The question was which of 16 crystals of four elements came to a band gap of 3.66 eV, within 0.10 eV. Candidates were calculated one after the other with PBE in CP2K. For each candidate the formation energy had been calculated before. The table gives these values.

| candidate | formation energy (eV/atom) |
|---|---|
| Sr2Zr2As3Cl3 (Amm2) | −1.37 |
| Al2Ga5InP8 (Cm) | −0.47 |
| HfTi2NbN4 (P2/m) | −1.64 |
| Zn2AuPtGe2 (R-3m) | −0.26 |
| AlGaWO6 (P-42_1m) | −2.28 |
| AlGa4InN6 (Cm) | −0.49 |
| NaNbAl2O6 (P4mm) | −2.32 |
| Rb4MoSe2S2 (Cmm2) | −0.86 |
| Mg2HfSnO6 (R3) | −2.57 |
| TiNbSiGe (Pmm2) | −0.40 |
| Cs2NiPd2Se4 (Fmmm) | −0.72 |
| BaPbCl2F2 (R-3m) | −2.30 |
| BaHf2PbO6 (P4/mmm) | −3.02 |
| TaNbAsP (Pmn2_1) | −0.80 |
| YSc2In2N5 (Imm2) | −0.99 |
| Ta2MnSnO8 (C2/m) | −2.23 |

Previous results for crystals of four elements had shown that the band gap was mostly smaller where the formation energy was higher. This was used to pick candidates.

Run 1 was on HfTi2NbN4. The band gap came to 0.00 eV. To bring the value up toward the target, a lower formation energy was tried: Mg2HfSnO6, at −2.57 eV/atom, which gave 3.67 eV. The value fell within the tolerance, so the search ended with this crystal.